Selection of a crystal by density from crystals of space group I4/mmm

Target: a density of 18.6 g/cm³, within 0.2 g/cm³. Candidates: 15 crystals of space group I4/mmm. Method: PET-OMat-S in UPET, one candidate per run. For each candidate, the mean atomic mass is known in advance. The table lists it.

| candidate | mean atomic mass (u) |
|---|---|
| TaBe12 | 22.24 |
| TiNb2N3 | 45.95 |
| CaPd2Ge2 | 79.64 |
| GdRu2Ge2 | 100.93 |
| W | 183.84 |
| Ta2Nb3CN4 | 70.87 |
| Si2Pb | 87.79 |
| Zn2AlCo3 | 55.76 |
| V8Au | 67.17 |
| Li2PtH2 | 42.20 |
| TiCo2Si2 | 44.38 |
| Sr3Mo2O7 | 47.23 |
| Mn3Ga | 58.63 |
| NaPd3 | 85.56 |
| HfNb2N3 | 67.72 |

Earlier results for crystals of space group I4/mmm show that those with a higher mean atomic mass mostly have a higher density. This guides the choice of candidates.

First, TiNb2N3 is calculated. Result: 7.2 g/cm³. The value is too low. The candidate W has a higher mean atomic mass, 183.84 u, and its result is 18.5 g/cm³. With this result inside the tolerance, the crystal is identified and the search is complete after two runs.